### GeN2 (Pa-3): matching a target static permittivity by varying the pressure

The question was at which pressure the static permittivity of GeN2 (Pa-3) reached 13.29, within 0.09. We answered it with r2SCAN calculations in the unnamed plane-wave code. We could run the calculations at 0, 5, 10, 15 and 20 GPa and at no other settings.

At 10 GPa, the first run gave 13.66. The value lay above the target. One run could not tell us which way to move. At 5 GPa, we got 14.16. A straight line through the last two runs reached the target at about 13.7 GPa. The nearest available setting was 15 GPa. It gave 13.24. That met the tolerance. The search was over after three runs.

Here is the full record of runs, from first to last.

```json
[
  {"pressure (GPa)": 10, "static relative permittivity": 13.66},
  {"pressure (GPa)": 5, "static relative permittivity": 14.16},
  {"pressure (GPa)": 15, "static relative permittivity": 13.24}
]
```